### Locating a crystal with a specified lattice parameter a among crystals of space group P-4m2 that contain gold

Which of the 13 crystals of space group P-4m2 that contain gold has a lattice parameter a of 5.30 Å, to within 0.06 Å? The lattice parameter a is calculated for one candidate at a time with PET-MAD-S 1.6 in UPET 0.3.1. The table below gives the known mean atomic mass of every candidate.

```
candidate	mean atomic mass (u)
Ti2CuAuSi4	58.57
Y2CuAuSb4	115.67
Zr2CuAuSi4	69.41
Al3Ga3Au2	85.51
In2Au2PdSb	141.96
Au2PdSn2Sb	143.26
In3AuSb2Te2	130.02
Ag2Au2PdSb	139.64
ZrTa5Au2	173.74
Nb2CuAuSi4	69.83
Li4AgAuSb2	72.02
Hf2CuAuSi4	91.23
Nb6AuIr	118.33
```

Earlier results for crystals of space group P-4m2 that contain gold show that those with a higher mean atomic mass mostly have a larger lattice parameter a, and this guides the choice of the next candidate.

1. First, Nb2CuAuSi4 is calculated, giving 3.61 Å.
2. Since the value is too low, ZrTa5Au2 is tried next because of its higher mean atomic mass of 173.74 u. Its result is 5.26 Å.

The value is close enough to 5.30 Å, so this is the crystal required.